Screening crystals of space group I-42d for a target mean nearest-neighbour distance

The question is which of 8 crystals of space group I-42d has a mean nearest-neighbour distance of 2.4509 Å, within 0.0100 Å. I calculate the mean nearest-neighbour distance for one candidate at a time with rSCAN in VASP 6.6.1.

I use the known mean atomic mass of each candidate, given in this table:

| candidate | mean atomic mass (u) |
|---|---|
| LiGaSe2 | 58.7 |
| InAgSe2 | 95.2 |
| LiGaS2 | 35.2 |
| MgSiP2 | 28.6 |
| LiInTe2 | 94.2 |
| LiGaTe2 | 83.0 |
| LiAlTe2 | 72.3 |
| SiPbP2 | 74.3 |

I guide the choice by a trend seen in earlier results for crystals of space group I-42d: those with a higher mean atomic mass mostly have a larger mean nearest-neighbour distance. For the first candidate, LiInTe2, the result is 2.7792 Å. Since the result exceeds the target, I choose LiGaSe2, with a lower mean atomic mass of 58.7 u. It yields 2.4464 Å. This is the crystal sought. The search is complete.